# Dependence of the volume per atom of Mg2SiO4 (I4/mmm) on pressure

The aim is to find the pressure at which the volume per atom of Mg2SiO4 (I4/mmm) reaches 9.366 Å³, within 0.020 Å³. Calculations with PBE in SIESTA 5.4.2 are used to answer this. Runs can be carried out at 0, 2.5, 5 and 10 GPa, and at no other settings.

The first run, at 10 GPa, gives 9.024 Å³. It is known that pressure lowers the volume per atom. With the current value too low, the search therefore continues at 5 GPa, where the result is 9.238 Å³. According to a linear estimate from the last two runs, the target lies at about 2.0 GPa. A run at the nearest available setting, 2.5 GPa, gives 9.362 Å³. This lies within the tolerance, and the search ends.

In order of execution, the runs are summarized in the table below.

```
pressure (GPa)  volume per atom (Å³)
10                             9.024
5                              9.238
2.5                            9.362
```